Among 13 crystals of space group R3 that contain oxygen, the aim is a Young's modulus of 152.74 GPa within 6.00 GPa. Candidates are calculated one after another with PBE in VASP. For each candidate, earlier calculations provide the formation energy:

| candidate | formation energy (eV/atom) |
|---|---|
| Mg2TiGeO6 | -2.5348 |
| CsKSnH6O6 | -1.3256 |
| NaLiMgC2O6 | -1.9450 |
| ScAl2BiO6 | -2.6197 |
| Mg2ZrGeO6 | -2.5939 |
| K2BiSbO6 | -1.4154 |
| Mg2HfGeO6 | -2.6357 |
| Ti2GaCuO6 | -2.2742 |
| Sc3AlO6 | -3.3590 |
| LaYScAlO6 | -3.3943 |
| LiNbTeO6 | -1.8448 |
| Fe2SnPbO6 | -1.2676 |
| MgZnGe2O6 | -1.8454 |

In earlier results for crystals of space group R3 that contain oxygen, those with a higher formation energy were mostly the ones with a lower Young's modulus. This is used to pick the next candidate. The first candidate is NaLiMgC2O6, with a Young's modulus of 75.07 GPa. Too low. Moving to a lower formation energy, the next choice is ScAl2BiO6 (-2.6197 eV/atom), which yields 223.75 GPa. Linear estimate from the last two results: a formation energy of about -2.2975 eV/atom. Nearest among those left is Ti2GaCuO6 with -2.2742 eV/atom. Its result is 156.02 GPa. With this crystal found, the search is complete after three runs.